# Finding the biaxial strain in the (0001) plane that gives Hf5CN4 (R-3m) a wanted density

The question is which biaxial strain in the (0001) plane gives Hf5CN4 (R-3m) a density of 14.00 g/cm³, allowing a deviation of 0.03 g/cm³. I answer it with VASP, at the LDA level. The available settings are limited to -1.5, -0.75, 0, +0.75 and +1.5 %. No other settings can be run.

A first calculation at 0 % yields 14.11 g/cm³. So far the result is too high. It is known that stretching a crystal usually lowers its density. This points me to +0.75 %, and that run gives 13.98 g/cm³. This is within the tolerance, so I stop here. Interpolation between the runs puts exactly 14.00 g/cm³ at about +0.635 %.